Which of 10 crystals that contain chlorine has an effective electron mass of 0.24 mₑ, within 0.02 mₑ? We calculate the effective electron mass for one candidate at a time, with r2SCAN in VASP. We start from the band gap values of the candidates, which come from earlier calculations:

```json
[
  {"candidate": "Cs2SiCl6 (Fm-3m)", "band gap (eV)": 3.87},
  {"candidate": "NaYBr2Cl2 (R3m)", "band gap (eV)": 4.33},
  {"candidate": "Cs2InAgClF5 (I4mm)", "band gap (eV)": 2.50},
  {"candidate": "Cs2BrCl (P4/mmm)", "band gap (eV)": 5.35},
  {"candidate": "MgZn3Cl8 (Immm)", "band gap (eV)": 3.71},
  {"candidate": "CsGeBr2Cl (Cm)", "band gap (eV)": 1.62},
  {"candidate": "K2SnCl6 (P2_1/c)", "band gap (eV)": 3.40},
  {"candidate": "CsPbBrCl2 (P4/mmm)", "band gap (eV)": 2.14},
  {"candidate": "Cs2CdCl4 (I4/mmm)", "band gap (eV)": 3.81},
  {"candidate": "CsSnICl2 (P4/mmm)", "band gap (eV)": 0.53}
]
```

Earlier results for crystals that contain chlorine show that those with a larger band gap mostly have a larger effective electron mass. We use this to guide the choice.

The first candidate is Cs2InAgClF5, with an effective electron mass of 0.45 mₑ. This lies above the target. A crystal with a smaller band gap comes next, namely CsPbBrCl2 (2.14 eV), and the result is 0.23 mₑ. That is close enough to the target of 0.24 mₑ, so this crystal is the answer.